Finding the biaxial strain in the (001) plane that gives BaAsF (Cmcm) a chosen in-plane stress

The question is which biaxial strain in the (001) plane brings the in-plane stress of BaAsF (Cmcm) to 1.094 GPa, within 0.200 GPa. Runs with r2SCAN+SOC in the unnamed plane-wave code are used to find it. The calculations are available only at the following settings: -2, -1, +1 and +2 %.

A first calculation is made at +2 %. It yields 1.905 GPa.

It is known that more stretching needs more tensile stress. With the current value too high, this fixes the side on which the next setting lies. The run at -1 % gave -1.089 GPa.

A linear estimate puts the target at roughly +1.2 %. The nearest setting, +1 %, gives 0.997 GPa.

The result meets the target of 1.094 GPa within the tolerance. No further run is needed, and the search ends after three runs.

The table below lists every run described above, in the order in which it was made.

| strain (%) | in-plane stress (GPa) |
|---|---|
| 2 | 1.905 |
| -1 | -1.089 |
| 1 | 0.997 |